The goal is to find the biaxial strain in the (111) plane at which the volume per atom for MnNi2Sn (Heusler) comes to 13.674 Å³, within 0.020 Å³. I ran MACE-MPA-0 calculations in MACE at several settings. Only -2.25, -1.5, -0.75 and 0 % are available as settings for the runs, so intermediate values can't be checked directly.

The first setting tried is 0 %, which gives 13.955 Å³. The current value is too high, and stretching a crystal usually gives it more volume. That makes -0.75 % the sensible next step. It gave 13.814 Å³. Drawing a straight line through the last two results puts the target at roughly -1.49 %. The closest available setting, -1.5 %, gives 13.683 Å³. That sits within the tolerance of the target, so no further runs are needed. Total: three runs.